The question is at which strain along the line at right angles to a shortest lattice vector under uniaxial stress the minimum direct gap of PbO (single layer) reaches 3.503 eV, within 0.005 eV. Calculations with HSE03 in VASP answer it. The crystal structures had been relaxed beforehand with a different method, r2SCAN. We can run calculations at the following settings only: -2.4, -1.2, 0, +1.2 and +2.4 %.

The first run is at 0 %. It gives 3.540 eV. This is too high. With one run, the right direction is unknown. The second run uses -2.4 %. Its result is 3.607 eV. A straight line through the two latest runs suggests about +1.3 %. The run is made at +1.2 %, the closest available setting. It gives 3.518 eV.

The value moved toward the target without reaching it. The search continues in the same direction at +2.4 %. It yields 3.502 eV. This is within the tolerance of the target. The search stops here. An interpolation between the runs puts exactly 3.503 eV at about +2.32 %.